The task is to find which of 10 crystals that contain arsenic has a maximum zone-centre phonon frequency without LO shift of 376.67 cm⁻¹, within 5.00 cm⁻¹. The maximum zone-centre phonon frequency without LO shift is calculated for one candidate at a time, with SCAN in VASP.

Earlier calculations supply the bulk modulus. The table gives it for every candidate.

```
candidate           bulk modulus (GPa)
Al4Sb3As (I-42m)                  60.5
NaLi2As (Heusler)                 34.1
AlAs (zinc blende)                77.3
AlAs (wurtzite)                   77.0
Al4SbAs3 (P-43m)                  70.7
GaAs (zinc blende)                68.0
Al2BAsP2 (I-4m2)                 100.2
Al4As3P (P-43m)                   78.4
InAs (zinc blende)                58.3
Al2SbAs (P-4m2)                   64.6
```

Earlier results cover crystals that contain arsenic. In them, a higher maximum zone-centre phonon frequency without LO shift usually accompanies a higher bulk modulus. That trend guides which candidate comes next. The first candidate is Al2SbAs. Its maximum zone-centre phonon frequency without LO shift comes out at 369.01 cm⁻¹. That is too low. The next candidate has a higher bulk modulus. It is GaAs, with a bulk modulus of 68.0 GPa. It gives 262.78 cm⁻¹. For GaAs, the value went the wrong way. The rule of thumb failed here. The bulk modulus alone does not decide. The search continues. Since the result falls short of the target, the next candidate is Al4As3P, with a higher bulk modulus of 78.4 GPa. Its result is 399.92 cm⁻¹. The last two results suggest, on a straight line, a bulk modulus of about 76.6 GPa. The nearest candidate still open is AlAs (wurtzite) (77.0 GPa). Its result is 373.99 cm⁻¹. It matches the target of 376.67 cm⁻¹. The search stops after four runs.